Finding the biaxial strain in its plane that sets the minimum direct gap of WSeS (single layer)

The goal is a minimum direct gap of 1.684 eV for WSeS (single layer), within 0.020 eV. We vary the biaxial strain in its plane and calculate with PBEsol in VASP. Calculations are available only at -1, 0, +1 and +2 %.

At 0 %, the result is 1.832 eV. Too high so far. With one run, the way is unclear. We test -1 %, which gives 1.979 eV. A straight line through the last two points meets the target near +1.0 %. We take +1 %, the nearest setting, which gives 1.695 eV. The tolerance is met, and the search ends here.